Which of 11 crystals of three elements has a density of 5.1 g/cm³, within 0.2 g/cm³? Candidates are calculated one by one, using PBEsol in SIESTA. The mean atomic mass of each candidate is already known and is listed below.

```
candidate           mean atomic mass (u)
SiGe3C2 (P6_3/mmc)                  45.0
Cu2AgSb (F-43m)                     89.2
Ta2PbO6 (P-31m)                     73.9
SrNb2O6 (P4/mmm)                    41.0
NaO3F (P2_13)                       18.0
ScInO3 (P2/m)                       41.6
NiSnSb2 (R3m)                      105.2
GaInP2 (P3m1)                       61.6
Ti2NiRh (P4/mmm)                    64.3
Cs2GeF6 (Fm-3m)                     50.3
ReSeO6 (P6/mmm)                     45.1
```

For crystals of three elements, previous results indicate that the density is mostly higher where the mean atomic mass is higher. The choice of the next candidate follows this trend. Starting with ScInO3, the density comes out at 5.9 g/cm³. The value exceeds the target. We therefore moved to SrNb2O6, whose mean atomic mass is lower at 41.0 u, and obtained 5.0 g/cm³. This crystal meets the requirement, and no further candidates need checking.